For AlNi (CsCl type), the share of Al replaced by In that gives a shear modulus of 53.8 GPa, within 1.0 GPa, is sought here with PET-OMAD-S in UPET. Calculations can be carried out only at the following settings: 0, 33.3, 66.7 and 100 %.

Starting at 100 %, the result is 38.7 GPa. With the first run at the end of the available range and its result too low, all remaining candidates lie on one side. 66.7 % is tried next and gives 38.8 GPa. Right direction, but not far enough yet. At 33.3 %, further along, the result is 53.1 GPa. That result lies within the tolerance, so the search stops here after three runs.